The biaxial strain in the (11-20) plane at which the volume per atom of ZnHgS2 (R3m) reaches 21.68 Å³, within 0.03 Å³, was determined from PBEsol calculations performed with VASP 6.6.1. No runs are possible at settings other than -2.4, -1.6, -0.8 and 0 %.

The first calculation, performed at 0 %, yielded 22.21 Å³. The value obtained so far was too high. Since stretching a crystal usually gives it more volume, the search moved to −1.6 %, which gave 21.86 Å³.

Linear estimation from the last two runs gives approximately −2.42 %. The calculation was therefore performed at −2.4 %, the nearest setting available, and gave 21.69 Å³. The target of 21.68 Å³ is thus met within the tolerance, and the search was concluded after three runs.